Which of 10 crystals that contain gallium reaches a volume per atom of 23.85 Å³, within 0.40 Å³? We answer this with PBEsol in VASP, calculating one candidate at a time.

Below, we list the mean atomic mass that is already known for each candidate.

| candidate | structure | mean atomic mass (u) |
|---|---|---|
| Al3GaIr4 | Im-3m | 115 |
| Y4GaN5 | R-3m | 50 |
| Ga4SbAs3 | I-42m | 78 |
| Ga3InSb3P | Pm | 90 |
| YGa2InN4 | P3m1 | 50 |
| Ga5SbAs4 | Imm2 | 77 |
| Y3Al3Ga2N8 | Cm | 37 |
| GaInP2 | Amm2 | 62 |
| GaInCdSiAs4 | I-4 | 78 |
| AlGa5Sb3N3 | R3 | 65 |

For crystals that contain gallium, earlier results link a higher mean atomic mass to a larger volume per atom in most cases, and the choice of the next candidate follows this trend.

1. The first candidate is YGa2InN4, with a volume per atom of 13.96 Å³.
2. Since the value is too low, we move to a higher mean atomic mass and calculate Ga3InSb3P (90 u), which yields 27.76 Å³.
3. The result exceeds the target. We pick Ga5SbAs4, with a lower mean atomic mass of 77 u, and obtain 23.78 Å³.

This is the crystal the search looks for, so the search stops.